Among 11 crystals of two elements, one with a Fermi velocity of 6.327 ×10⁵ m/s to within 0.100 ×10⁵ m/s is sought. Candidates are calculated one after another, using PW91 in ABINIT. The calculations used structures previously relaxed with PBE. The following table lists the mean atomic mass, already known, for each candidate.

| candidate | structure | mean atomic mass (u) |
|---|---|---|
| AlCo | CsCl type | 42.96 |
| FeNi | R-3m | 57.27 |
| TiS | WC type | 39.96 |
| TiS | NiAs type | 39.96 |
| TiW | Cmmm | 115.85 |
| MoC | WC type | 53.98 |
| PdGe | zinc blende | 89.53 |
| ScTa | P4/mmm | 112.95 |
| TaW | Cmmm | 182.39 |
| FeCo | CsCl type | 57.39 |
| CuO | P4_2/mmc | 39.77 |

Within crystals of two elements, earlier results associate a higher mean atomic mass mostly with a higher Fermi velocity, which guides the choice. Starting with FeNi, the calculated Fermi velocity is 3.452 ×10⁵ m/s. As the result lies below the target, TiW is chosen next for its higher mean atomic mass of 115.85 u. It yields 3.999 ×10⁵ m/s. This is below the target, so a crystal with a higher mean atomic mass is taken next: TaW, with a mean atomic mass of 182.39 u. It gives 6.388 ×10⁵ m/s. This meets the target within the tolerance, and the crystal sought is thus identified.